## Strain along [010] under uniaxial stress required for a given mean nearest-neighbour distance of ZrHfTi2O8 (C222)

At which strain along [010] under uniaxial stress does ZrHfTi2O8 (C222) attain a mean nearest-neighbour distance of 1.999 Å, within 0.001 Å? The question was addressed by a series of PBE calculations in VASP 6.6.1. No settings other than -3, -1.5, 0, +1.5 and +3 % are accessible in the calculations.

The search was started at -3 %, where a value of 1.990 Å was obtained.

As the result is too low and stretching a crystal usually moves its atoms apart, the search was moved accordingly. With -1.5 %, 1.994 Å was obtained.

Joining the last two results by a straight line puts the target at roughly +0.4 %. At 0 %, the nearest available setting, the result was 1.998 Å.

The required value of 1.999 Å is reproduced within the tolerance. No further settings were tried.

A complete list of the runs, in the order in which they were performed, is given in the table below.

| strain (%) | mean nearest-neighbour distance (Å) |
|---|---|
| -3 | 1.990 |
| -1.5 | 1.994 |
| 0 | 1.998 |